For GaInP2 (Cm), runs with r2SCAN+D4 in VASP search for the strain along [100] under uniaxial stress that brings the band gap to 1.11 eV, within 0.01 eV. Prior to these calculations, PBE was used to relax the structures. At settings other than -0.75, 0, +0.75 and +1.5 %, no runs can be done.

At 0 %, the first run gives 1.15 eV. With the value above target and no direction yet known, a run at +1.5 % follows and yields 1.06 eV. By a linear estimate, the target lies at about +0.67 %. Running at the nearest setting, +0.75 %, yields 1.11 eV. The target of 1.11 eV is met within the tolerance, and the search is complete after three runs.